Here we have 8 crystals with the cubic perovskite structure, and we want the one whose effective hole mass is 0.16 mₑ, give or take 0.01 mₑ. The effective hole mass of each candidate gets calculated with SCAN in GPAW 26.7.0, one after the other. Here is the minimum direct gap for every candidate, taken from earlier calculations:

```
candidate  minimum direct gap (eV)
KPbBr3                       1.843
CsPbBr3                      1.868
CsGeBr3                      0.667
HfSnO3                       2.120
CsSnBr3                      0.668
CsPbI3                       1.512
CsPbCl3                      2.264
KPbCl3                       2.257
```

So for crystals with the cubic perovskite structure, earlier results say the minimum direct gap and the effective hole mass mostly rise together. A larger minimum direct gap tends to mean a larger effective hole mass, and we pick on that basis. Starting with CsGeBr3, we get an effective hole mass of 0.06 mₑ. The result lies below the target. The next candidate therefore has a larger minimum direct gap, namely CsPbI3 at 1.512 eV, and gives 0.14 mₑ. A linear estimate from the last two results suggests a minimum direct gap of roughly 1.723 eV. The nearest remaining candidate is KPbBr3, with 1.843 eV, and it gives 0.16 mₑ. So the search is over, since this crystal is the one being looked for.